### Finding the biaxial strain in the (10-10) plane that gives ScInN2 (R-3m) a chosen volume per atom

The task is to find the biaxial strain in the (10-10) plane at which ScInN2 (R-3m) has a volume per atom of 12.206 Å³, to within 0.030 Å³. The calculations use PBE in Quantum ESPRESSO. Only the following settings are available for runs: -2, -1, 0, +1 and +2 %.

The run at -2 % comes first and gives 11.878 Å³. The value so far is too low. Since stretching a crystal usually gives it more volume, the next setting should be 0 %. The run at 0 % gives 12.221 Å³. That is within the tolerance, and the search is complete. Interpolated between the runs, the value would equal 12.206 Å³ at roughly -0.09 %.